**Picking out a crystal of wanted minimum optical phonon frequency from crystals of space group P3m1**

Among 10 crystals of space group P3m1, we look for a minimum optical phonon frequency of 155 cm⁻¹ within 5 cm⁻¹. Candidates are run one after another with revPBE in SIESTA. Below, each candidate is listed with its bulk modulus from earlier calculations.

```json
[
  {"candidate": "YAlN2", "bulk modulus (GPa)": 128},
  {"candidate": "GaInSb2", "bulk modulus (GPa)": 37},
  {"candidate": "WMoN2", "bulk modulus (GPa)": 275},
  {"candidate": "MgSnP2", "bulk modulus (GPa)": 48},
  {"candidate": "Al3As2P", "bulk modulus (GPa)": 70},
  {"candidate": "MgSnAs2", "bulk modulus (GPa)": 40},
  {"candidate": "Pb2SeS", "bulk modulus (GPa)": 29},
  {"candidate": "Al3P2N", "bulk modulus (GPa)": 92},
  {"candidate": "ZnSiN2", "bulk modulus (GPa)": 155},
  {"candidate": "MgSnN2", "bulk modulus (GPa)": 104}
]
```

Guiding the search is a trend seen earlier in crystals of space group P3m1, whose members with a higher bulk modulus mostly show a higher minimum optical phonon frequency.

First up is Al3As2P: 71 cm⁻¹. The value lies below the target. Next is ZnSiN2, whose bulk modulus of 155 GPa is higher, and it gives 158 cm⁻¹. Here the search ends, since this is the crystal that was looked for.